**Finding the share of Ga replaced by Al at which Ga3InSb4 (Pmm2) reaches a chosen Debye temperature**

The aim here is to find the share of Ga replaced by Al at which the Debye temperature of Ga3InSb4 (Pmm2) reaches 219 K, within 1 K. This is done with calculations using MACE-MPA-0 in MACE. Only a fixed set of settings is available for the runs, namely 0, 33.3, 66.7 and 100 %.

The search starts at 33.3 %, where the result is 224 K. The result lies above the target, but with only one run it is not clear which way to move. A second run at 0 % gives 219 K. This meets the target of 219 K within the tolerance, and the search ends.